Our question is this: which biaxial strain in the (100) plane brings the density of Sb2Se3 (Pnma) to 5.858 g/cm³, to within 0.020 g/cm³? To find out, we run calculations with PBE+D3(BJ) in VASP. Only the settings 0, +1.5, +3 and +4.5 % can be used for the runs, so we have to pick from this list.

For a start, we try +1.5 %, which gives 5.950 g/cm³.

The current result is too high. We can use what we know, namely that stretching a crystal usually lowers its density, to pick +4.5 % as the next setting. It gives 5.750 g/cm³.

A linear estimate based on the last two runs points to about +2.9 %. At +3 %, the nearest available setting, the result is 5.849 g/cm³.

That is close enough to the target of 5.858 g/cm³, so the search stops here after three runs.